**Setting the in-plane stress of W3Mo5 (C2) by varying the biaxial strain in the (001) plane**

Sought: the biaxial strain in the (001) plane that brings the in-plane stress of W3Mo5 (C2) to 11.37 GPa, within 1.00 GPa. Each run uses EAM in LAMMPS. Only the settings -2.4, -1.2, +1.2 and +2.4 % are available for calculation, and no values in between can be run.

At -2.4 %, the first calculation gives -12.64 GPa.

It is known that more stretching needs more tensile stress. Because the current value is too low, the next run used -1.2 % and obtained -6.14 GPa.

The last two runs, joined by a straight line, point to about +2.0 %. At +2.4 %, the nearest available setting, the result is 11.08 GPa.

Since the result is within the tolerance, the search ends.